# Finding the uniaxial strain along x that gives ZnGeAs2 (chalcopyrite) a desired volume per atom

To find out which uniaxial strain along x gives ZnGeAs2 (chalcopyrite) a volume per atom of 22.67 Å³, within 0.03 Å³, we carry out a series of PBEsol calculations in the unnamed plane-wave code. Calculations are available only at the following settings: 0, +0.75, +1.5 and +2.25 %.

Starting at 0 %, the result is 22.36 Å³. With the result too low, we can rely on a simple physical fact: stretching a crystal usually gives it more volume. The setting that this suggests next is +0.75 %, and it gives 22.53 Å³.

From a linear estimate based on the last two runs, the target should be reached near +1.37 %. The closest setting we can use is +1.5 %, and it yields 22.69 Å³. With that, the target is met within the tolerance, and the search ends.